Question: which pressure brings the mean nearest-neighbour distance of Ta2Nb3N5 (R-3m) to 2.1895 Å, within 0.0020 Å? Method: PET-OMat-S in UPET 0.3.1. Calculations can be run at 0, 5, 10 and 20 GPa and at no other settings.

The first run, at 0 GPa, gives 2.2012 Å. The last result was too high. The choice of the next setting follows from the fact that pressure usually brings the atoms closer together. That setting is 10 GPa. It yields 2.1794 Å. The last two points, joined by a straight line, meet the target at about 5.4 GPa. The closest setting on offer is 5 GPa. There the value is 2.1899 Å. That is within the allowed distance from 2.1895 Å. The search is complete.